**Selection of crystals that contain hafnium by Young's modulus**

The task is to identify which of 11 crystals that contain hafnium has a Young's modulus of 195 GPa, within 8 GPa. The Young's modulus is calculated for one candidate at a time with MACE-MPA-0 in MACE 0.3.16.

The following table summarises the volume per atom of the candidates, taken from earlier calculations.

| candidate | structure | volume per atom (Å³) |
|---|---|---|
| Ca2ZrHfS6 | Pmc2_1 | 21.9 |
| ZrHfMoN3 | Imm2 | 12.0 |
| Lu3YZr4Hf8 | P-6m2 | 24.2 |
| HfTi2Pb3O9 | P4mm | 14.4 |
| Hf5As5O2 | C2/m | 17.1 |
| Rb4HfSe4 | P-43m | 37.5 |
| HfTa2NbN4 | P-6m2 | 11.0 |
| HfGeSn2O8 | Cmm2 | 11.8 |
| ZrHfCoP | P-1 | 16.3 |
| HfSiO4 | I4_1/amd | 11.0 |
| HfC | P6_3/mmc | 14.2 |

Within crystals that contain hafnium, earlier results show a lower Young's modulus for most of those with a larger volume per atom. This serves as a guide in choosing among the candidates.

1. The search begins with Lu3YZr4Hf8. Its Young's modulus is calculated as 102 GPa.
2. To raise the result, the next crystal has a smaller volume per atom: Hf5As5O2, at 17.1 Å³. Its calculation gives 133 GPa.
3. With the result too low, a candidate with a smaller volume per atom is selected, namely ZrHfMoN3 at 12.0 Å³. It yields 229 GPa.
4. Using a linear estimate from the last two results, the target corresponds to a volume per atom of about 13.8 Å³. HfC is closest with 14.2 Å³, and its calculation yields 200 GPa.

This crystal matches the target of 195 GPa within the tolerance. The search ends after four runs.